### Search over pressure for the density of S (P3_221)

This search looks for the pressure that gives S (P3_221) a density of 2.736 g/cm³, with a tolerance of 0.030 g/cm³. All runs use PBE+D3(BJ) in VASP. Runs are available only at 0, 1.5, 3 and 4.5 GPa.

The search starts at 1.5 GPa, which gives 2.491 g/cm³. So far the value was too low. The next setting, 4.5 GPa, lies on the side indicated by the fact that pressure raises the density. Its result was 2.804 g/cm³. The target lies between the results at 1.5 GPa and 4.5 GPa, so the next run is at 3 GPa. It gives 2.665 g/cm³. Between the adjacent settings 3 GPa and 4.5 GPa, the result passes the target of 2.736 g/cm³. Both values miss the tolerance. The best available is 4.5 GPa, giving 2.804 g/cm³. Interpolating linearly, the target would be reached at about 3.8 GPa.